The task is to find, among 14 crystals that contain titanium, one with a density of 11.494 g/cm³, give or take 0.300 g/cm³. Each candidate is calculated in turn with r2SCAN in VASP. The mean atomic mass of each candidate is known in advance, as the table shows:

| candidate | structure | mean atomic mass (u) |
|---|---|---|
| BaTiO3 | I4/m | 46.6 |
| ZrHfTi2S8 | C2/m | 51.8 |
| Ti5V | P-62m | 48.4 |
| Ti2InAgO6 | I-42m | 41.4 |
| TiTaNbC3 | I4mm | 59.6 |
| Hf4Ti2SiGeO16 | P-4m2 | 48.6 |
| HfTi5Ge4 | P4/m | 70.8 |
| TiV2W3N6 | Imm2 | 65.4 |
| Ti5TlS8 | C2/m | 50.0 |
| TiReGe | P-62m | 102.2 |
| Ti3Hg | Pm-3n | 86.0 |
| TiGeO4 | P2_1/c | 30.7 |
| TiMoC | R3m | 51.9 |
| TiSiO4 | C2 | 23.3 |

Past calculations on crystals that contain titanium point to a trend. A higher mean atomic mass mostly comes with a higher density. This guides the choice of candidates.

The first candidate is ZrHfTi2S8. Its density comes out at 3.991 g/cm³. This is below the target. A candidate with a higher mean atomic mass should help, and Ti3Hg has one, at 86.0 u. Its result is 8.240 g/cm³. The result falls short. We turn to a crystal with a higher mean atomic mass: TiReGe, at 102.2 u. Its result is 11.311 g/cm³. It lies within the tolerance, so this is the crystal that was sought. The search took three runs.